Minimum direct gap of Si3Ge3N8 (P-6) as a function of biaxial strain in the (0001) plane

The aim is the biaxial strain in the (0001) plane giving Si3Ge3N8 (P-6) a minimum direct gap of 4.47 eV, within 0.04 eV, found by HSE06 calculations in the unnamed plane-wave code. Structures had previously been relaxed with PBEsol. The runs are restricted to -1.2, 0, +1.2 and +2.4 %.

At 0 % the result is 4.76 eV. This is too high, and the direction is not yet known, so a second run is made at +1.2 %, giving 4.49 eV. As this lies within the tolerance, no further runs are needed. The search took two runs.